Calculations with PBEsol+D3(BJ) in GPAW are used to establish the thickness of a film with (010) faces that gives InCdAgSe3 (Cm) a minimum direct gap of 1.596 eV, to within 0.040 eV. The geometries used here had been relaxed with HSE06. Runs are limited to the following settings: 4.3, 6.4, 8.5 and 10.7 Å.

A first calculation is made at 10.7 Å, with the result 0.895 eV. The first run was made at an extreme of the available settings, and the value obtained was too low. Only the settings on one side therefore remain, and 8.5 Å is taken next. It gives 1.090 eV. The last step went in the right direction but not far enough, so 6.4 Å is tried next. It gives 1.123 eV. Since the target was approached but not reached, the search is continued to 4.3 Å, where 1.597 eV is obtained. With this result inside the tolerance, the search is complete after four runs.